The target is a band gap of 6.0 eV, within 0.2 eV, and the candidates are 16 crystals that contain gallium. Calculations with G0W0@PBE in VASP 6.6.1 are run for one of them at a time. The structures used here were not relaxed with the same method. They had been relaxed earlier with PBE.

Each candidate's mean atomic mass is known in advance. Here they are.

| candidate | structure | mean atomic mass (u) |
|---|---|---|
| AlGaIn2S6 | P-6m2 | 52 |
| Ga3BAs4 | P-43m | 65 |
| GaBP2 | P3m1 | 36 |
| AlGa3As2P2 | Pmm2 | 56 |
| YAl2GaO6 | R3 | 31 |
| GaInO3 | P6_3/mmc | 47 |
| Ga2CS | R3m | 46 |
| AlGaIn2As2P2 | Pm | 67 |
| Al2GaAs2P | P3m1 | 51 |
| AlGaInAs3 | Imm2 | 73 |
| GaAlN2 | Pmn2_1 | 31 |
| BaLaGaO4 | I4mm | 59 |
| GaAgO2 | P6_3/mmc | 52 |
| Al2Ga4Sb3P3 | P-4m2 | 66 |
| Ga4As3P | Cm | 67 |
| AlGaSbP | P3m1 | 62 |

Earlier results for crystals that contain gallium show that those with a higher mean atomic mass mostly have a smaller band gap, and this guides the choice.

1. First we calculate Ga2CS and obtain 1.5 eV.
2. That is too low, so we turn to a crystal with a lower mean atomic mass: YAl2GaO6, whose mean atomic mass is 31 u. It gives 6.1 eV.

That matches the target of 6.0 eV, so this crystal is the one sought.